The target is a shear modulus of 105 GPa, with a tolerance of 4 GPa. We compute candidates from 10 crystals that contain titanium one after the other, using PET-OMat-S in UPET. The table below lists the formation energy of each candidate from earlier calculations.

```
candidate	formation energy (eV/atom)
TiAl2Ru3 (P-3m1)	-0.714
Zr3Ti2N5 (Immm)	-1.757
ZrHfTiPdSi4 (Pm)	-0.630
Ti2NiRu (P4/mmm)	-0.542
TiNi2RuSi8 (Cmmm)	-0.297
TiVMnCu (P4mm)	-0.122
HfTi4CN4 (R3m)	-1.611
TiTaAl2C4 (C2/m)	-0.136
TiSn3Te4S4 (R3m)	-0.414
TiTa2Mo3 (P4/mmm)	-0.127
```

Among crystals that contain titanium, a higher formation energy has mostly gone together with a lower shear modulus in earlier results, and the search makes use of this.

We begin with TiSn3Te4S4 and find 4 GPa.

Since the result is too low, we go to a lower formation energy: HfTi4CN4, at -1.611 eV/atom, gives 159 GPa.

This is too high, so we take a crystal with a higher formation energy next: TiAl2Ru3, whose formation energy is -0.714 eV/atom. It gives 91 GPa.

We end the search after three runs with no crystal found. Applied to the values obtained, the rule that guides the search requires a formation energy between -1.611 eV/atom and -0.714 eV/atom. All untried candidates lie outside this window. The closest value is TiAl2Ru3's, 91 GPa.